Volume per atom of Lu2YScO6 (R3) as a function of biaxial strain in the (11-20) plane

Calculations with PBEsol in VASP 6.6.1 were used to determine the biaxial strain in the (11-20) plane at which the volume per atom of Lu2YScO6 (R3) reaches 13.86 Å³, within 0.02 Å³. No settings other than -1, -0.5, 0, +0.5 and +1 % were considered in the calculations.

The value obtained in the first run, at 0 %, is 14.04 Å³.

The next run used -1 %, which gave 13.85 Å³. This setting was chosen on the side indicated by physics, since stretching a crystal usually gives it more volume and the preceding value was too high.

This value lies within the tolerance, so the search was concluded after two runs.